The question is which biaxial strain in the (0001) plane brings the density of ZrTi3N4 (R-3m) to 5.68 g/cm³, within 0.02 g/cm³. Calculations with PBE in Quantum ESPRESSO 7.5 answer it. The available settings are -1.5, 0, +1.5 and +3 %. No others can be run.

At 0 %, the first result is 5.91 g/cm³. So far the result is too high. Since stretching a crystal usually lowers its density, the next setting is +1.5 %. It gave 5.80 g/cm³.

A straight line through the last two results points to roughly +3.1 %. The next run uses +3 %, the nearest setting. It yields 5.69 g/cm³. This matches the target within the tolerance. The search ends here.